The task is to find, among 12 crystals of space group Pm, one with a minimum direct gap of 3.313 eV within 0.100 eV. Candidates are calculated one by one with PBEsol in SIESTA 5.4.2.

Earlier calculations give the mean nearest-neighbour distance of each candidate:

| candidate | mean nearest-neighbour distance (Å) |
|---|---|
| Si5Sn3 | 2.44 |
| AlGa3SbAs3 | 2.49 |
| Zn3HgS4 | 2.36 |
| Si3Ge3N8 | 1.77 |
| Cd2SeSO6 | 1.80 |
| Pb2SeSO6 | 1.85 |
| BaSrTi2O6 | 2.07 |
| MgZn2CdS4 | 2.36 |
| Mg4Se3S | 2.53 |
| BaCdC2S2N2Cl2 | 1.88 |
| V3In3N8 | 1.87 |
| Si5Ge3 | 2.38 |

For crystals of space group Pm, earlier results link a larger mean nearest-neighbour distance to a smaller minimum direct gap in most cases. The choice of the next candidate follows this trend.

Starting with Mg4Se3S, the result is 2.733 eV.

Since the value lies below the target, Zn3HgS4 is chosen next for its smaller mean nearest-neighbour distance of 2.36 Å. It yields 1.254 eV.

This goes against the rule of thumb: the value for Zn3HgS4 lies further from the target. Other factors besides the mean nearest-neighbour distance play a part. Since the value lies below the target, Si3Ge3N8 is chosen next for its smaller mean nearest-neighbour distance of 1.77 Å. It yields 3.303 eV.

This is the crystal that was looked for, and the search stops here.